The effective electron mass of crystals that contain phosphorus and the search for a match

Among 11 crystals that contain phosphorus, we seek one whose effective electron mass is 0.201 mₑ, within 0.020 mₑ. Calculations with PBEsol in VASP check the candidates one at a time. The band gap of every candidate is already known from earlier calculations. Here they are.

```
candidate	band gap (eV)
K2Mg2SbP (P4mm)	1.141
YAl3P4 (Cm)	1.460
CaLiP (P-62m)	1.276
Al4Ga2As5P (P3m1)	0.992
AlGa2BP4 (Cm)	0.794
Sn2Pb4P2O13 (Imm2)	0.850
SrCa2P2 (P-3m1)	1.529
Ga4As3P (Pmm2)	0.726
Zn3Al3As2PS3 (Cm)	1.425
ZnIn4P4S (R3m)	0.517
AlIn4P5 (I-4m2)	0.958
```

Earlier results for crystals that contain phosphorus show a pattern. Those with a larger band gap mostly have a larger effective electron mass. This guides the choice of the next candidate.

We start with CaLiP. The result is 0.349 mₑ.

To bring the value down, we need a smaller band gap. Al4Ga2As5P has 0.992 eV and gives 0.098 mₑ.

A straight line through the last two results puts the target at a band gap of about 1.109 eV. Of the crystals left, K2Mg2SbP comes closest, at 1.141 eV. It gives 0.198 mₑ.

That is close enough to 0.201 mₑ. The search among the crystals ends here.